The target is a mean nearest-neighbour distance of 1.989 Å (within 0.002 Å) for YAlO3 (R-3). Calculations with revPBE in VASP 6.6.1 locate the required pressure. Runs are available at 0, 2, 4 and 8 GPa and at no intermediate values.

Initially, at 8 GPa, the value is 1.963 Å.

Physical reasoning sets the next step: pressure usually brings the atoms closer together. As the value is too low, the search continues at 4 GPa and obtains 1.978 Å.

A straight line through the last two runs reaches the target near 1.1 GPa. The nearest available setting, 2 GPa, gives 1.986 Å.

The last step went the right way but not far enough, so 0 GPa is next. It gives 1.994 Å.

Between the adjacent settings 0 GPa and 2 GPa, the results enclose the target of 1.989 Å. Neither lies within the tolerance, however. The best available setting is 2 GPa, giving 1.986 Å. A linear estimate puts the target at roughly 1.2 GPa.